## Ti2N (I4_1/amd): finding the biaxial strain in the (100) plane that gives a chosen maximum zone-centre phonon frequency without LO shift

Using r2SCAN in the unnamed code, I searched for the biaxial strain in the (100) plane that brings the maximum zone-centre phonon frequency without LO shift of Ti2N (I4_1/amd) to 674.00 cm⁻¹, within 4.00 cm⁻¹. Runs can be done at -3, -2, -1 and 0 % and at no other setting.

At 0 %, the first run gave 633.65 cm⁻¹. Starting from the extreme setting gave a result below the target, so there was only one direction left to go. I moved to −1 %, and the result was 647.71 cm⁻¹.

A straight line through the last two runs reaches the target at about −2.9 %. The nearest setting available is −3 %, and it gave 706.57 cm⁻¹. The last two runs put the target at about −1.9 % on a straight line. At −2 %, the nearest available setting, I got 676.53 cm⁻¹. Since this lies within the tolerance, no further runs were needed. The search took four runs in total.

For reference, here are all of these runs in the order they were carried out.

```
strain (%)  max. phonon at Γ, no LO shift (cm⁻¹)
0                                         633.65
−1                                        647.71
−3                                        706.57
−2                                        676.53
```